Finding the strain along [0001] under uniaxial stress at which MoSiC2 (P3m1) reaches a given maximum zone-centre phonon frequency without LO shift

We wish to determine the strain along [0001] under uniaxial stress for which MoSiC2 (P3m1) has a maximum zone-centre phonon frequency without LO shift of 846.35 cm⁻¹, allowing a tolerance of 3.00 cm⁻¹. Each trial is a calculation with PET-OMat-S, carried out in UPET. Only the settings -1.5, 0, +1.5 and +3 % may be used for runs. Intermediate values are not accessible.

Starting at -1.5 %, we obtain 776.60 cm⁻¹. The first run was placed at one end of the range of settings, and its result came out too low. Only settings on one side are left to try, so the search moves to +1.5 %, which gives 792.47 cm⁻¹. Since the last step moved toward the target without reaching it, we continue to +3 %, where the result is 845.23 cm⁻¹. This agrees with the target within the tolerance, and the search concludes.